Finding the pressure that gives InGaZnO4 (R3m) the wanted maximum zone-centre phonon frequency without LO shift

At what pressure does the maximum zone-centre phonon frequency without LO shift of InGaZnO4 (R3m) come to 638 cm⁻¹, within 3 cm⁻¹? This is settled by calculations with the unnamed plane-wave code using PBEsol. Only the settings 0, 2.5, 5 and 10 GPa are accessible to the calculations, which restricts the comparison to these points.

At 0 GPa, the initial calculation yields 626 cm⁻¹. A value that is too low at the very end of the range leaves only the settings on one side to be tried, and the search accordingly moved to 5 GPa, where the result was 653 cm⁻¹. On a linear estimate the target lies at about 2.2 GPa, and at 2.5 GPa, the nearest setting available, one obtains 640 cm⁻¹. This lies within the tolerance, and the search ended there.